**Finding the thickness of a film with (10-10) faces that gives ZnS (P6_3mc) a chosen electron affinity**

This part searches for a value of the thickness of a film with (10-10) faces that brings the electron affinity of ZnS (P6_3mc) to 3.680 eV. Results within 0.006 eV count as a match. The method is HSE06@PBE, and the program is GPAW. These calculations start from structures that had already been relaxed with PBE. The calculations can only be done at 6.7, 10, 13.3 and 16.7 Å.

I started at 6.7 Å. This gives 3.497 eV. The first result, taken at the outermost setting, was under the target. The search can only move one way from there, so 13.3 Å followed, giving 3.676 eV. This is within the tolerance. The search is complete.